Among 12 crystals with the zinc-blende structure, I looked for one with a transverse speed of sound of 6.742 km/s (within 0.200 km/s), calculating the candidates one after another with GFN1-xTB in tblite 0.8.0. For all candidates the mean atomic mass is known in advance, as shown in the following table.

\begin{tabular}{lr}
\hline
candidate & mean atomic mass (u) \\
\hline
AgBr & 94 \\
TiC & 30 \\
BN & 12 \\
GeSn & 96 \\
BP & 21 \\
AlAs & 51 \\
GeC & 42 \\
CuBr & 72 \\
BeSe & 44 \\
CuCl & 49 \\
CuI & 95 \\
BAs & 43 \\
\hline
\end{tabular}

In earlier results for crystals with the zinc-blende structure, those with a higher mean atomic mass have mostly had a lower transverse speed of sound, and this guides the choice here.

For the first candidate, BAs, the calculated transverse speed of sound is 4.865 km/s. As the result lies below the target, the search continues with BP, where the mean atomic mass is lower at 21 u, and obtains 6.824 km/s. That matches the target of 6.742 km/s, and the search ends after two runs.